At which thickness of a film with (010) faces does the mean nearest-neighbour distance of FeCo (Cmmm) reach 2.396 Å, within 0.006 Å? I answer this with SevenNet-l3i5 calculations in SevenNet 0.13.0. You can choose among 4, 8, 11.9 and 15.9 Å, since these are the settings at which runs can be done.

I start at 15.9 Å and get 2.414 Å.

Because the first setting was already the last one available in its direction, a value that is too high leaves me with one side to search. I pick 8 Å and obtain 2.393 Å.

The result lies within the tolerance, so I am done after two runs.